The goal is a crystal with a band gap of 0.611 eV, within 0.080 eV, from a pool of 15 crystals of space group Cm that contain phosphorus. Calculations with rSCAN, run in GPAW 26.7.0, check the candidates one by one. All geometries had first been relaxed with PBEsol, a different method from the one used here. The following table lists the known mean atomic mass of each candidate.

| candidate | mean atomic mass (u) |
|---|---|
| Al4SbAs2P | 51 |
| Al8AsP7 | 32 |
| NbAsP | 66 |
| Al4GaP5 | 33 |
| Ga6AsP5 | 54 |
| In8AsP7 | 76 |
| Al3Ga3SbAs3P2 | 58 |
| Ga4SbAsP2 | 67 |
| AlGaInP3 | 51 |
| In6AsP5 | 77 |
| GaIn5As3P3 | 80 |
| In4SbAs2P | 95 |
| Al3GaInBP6 | 39 |
| Ga8AsP7 | 53 |
| Al2GaP3 | 36 |

Among crystals of space group Cm that contain phosphorus, a higher mean atomic mass has mostly gone with a smaller band gap in earlier results, and the search uses this to pick candidates.

For In8AsP7, the first candidate, the result is 0.735 eV.

The result is too high. Aiming lower, we pick a candidate with a higher mean atomic mass, namely In6AsP5 with 77 u, and obtain 0.900 eV.

With In6AsP5, the result drifts away from the target instead of toward it, so factors besides mean atomic mass play a part. The search moves on. Since the result is too high, the search turns to GaIn5As3P3, whose mean atomic mass is higher at 80 u. Its result is 0.606 eV.

The value lies within the tolerance, which makes this crystal the answer to the search.